# Adjusting the share of Sb replaced by As to give AlB3Sb4 (P-43m) a chosen density

The aim is a density of 5.49 g/cm³ for AlB3Sb4 (P-43m), within 0.03 g/cm³, by changing the share of Sb replaced by As. Each setting was calculated with PBEsol, using GPAW. One thing to be aware of is that the setting cannot be varied freely. Runs are possible at 0, 25, 50, 75 and 100 % and at no other values.

Starting at 100 %, the value is 4.69 g/cm³. Starting at an extreme setting has a useful consequence here: the value was too low, so every remaining candidate lies on the same side. The next run used 50 % and returned 5.20 g/cm³.

A straight line through the last two runs reaches the target at about 22 %. The nearest setting available is 25 %, which gives 5.39 g/cm³. The direction was right and the step too small, so the next run goes further, to 0 %, with the result 5.55 g/cm³. The search ends without a match. The target of 5.49 g/cm³ falls between the results for the neighbouring settings 0 % and 25 %, and both miss it by more than the tolerance. 0 % comes closest, with 5.55 g/cm³. Interpolating linearly, the target would be reached at roughly 9 %.